The question here is what pressure brings the volume per atom of ZrC (NiAs type) to 12.69 Å³, within 0.04 Å³. Runs with r2SCAN+rVV10+SOC in the unnamed plane-wave code are used to find it. The data set contains runs for 0, 5, 10 and 15 GPa, and for no other settings.

The first setting tried is 0 GPa, and the result is 12.97 Å³. The value so far is too high. Since pressure lowers the volume per atom, the next run uses 5 GPa, which gives 12.70 Å³. That lies close enough to the target of 12.69 Å³, so no further runs are needed.